Among 13 crystals of space group R3m that contain tellurium, we search for one with a band gap of 0.747 eV within 0.100 eV. Candidates are computed one by one using r2SCAN in GPAW.

Below, the candidates are listed with their known mean atomic mass.

```
candidate   mean atomic mass (u)
BaMgTeSe                      92
AuBiTeSe                     153
SrMgTeSe                      80
Hg2TeS                       140
ZnInSbTe                     107
HgPbTeS                      142
Ag6SbPTe6                    112
MgHgTeSe                     108
CuSbTe2                      110
Na2Li2TeSe                    44
SnPbTeSe                     133
CdSnTe2                      122
CdSiTeC                       70
```

For crystals of space group R3m that contain tellurium, earlier results show that a higher mean atomic mass mostly goes with a smaller band gap. This trend guides the choice of the next candidate.

1. For Ag6SbPTe6, the first candidate, the calculated band gap is 0.567 eV.
2. Since the value is too low, MgHgTeSe is tried next, having a lower mean atomic mass of 108 u. It yields 0.741 eV.

This identifies the crystal sought, which concludes the search.